## YPdBi (half-Heusler): finding the strain along [110] under uniaxial stress that gives the wanted volume per atom

I wanted the strain along [110] under uniaxial stress at which YPdBi (half-Heusler) has a volume per atom of 25.30 Å³, to within 0.02 Å³. To find it, I ran r2SCAN in VASP. Runs are possible at 0, +1, +2 and +3 % and at no other settings.

First run: 0 %, result 24.96 Å³. The result so far is too low. Since stretching a crystal usually gives it more volume, I moved to +1 %, which gives 25.07 Å³. From a linear estimate over the last two runs, the target should be near +3.1 %. The nearest setting I can use is +3 %: 25.31 Å³. This meets the target of 25.30 Å³ within the tolerance, and I stopped after three runs.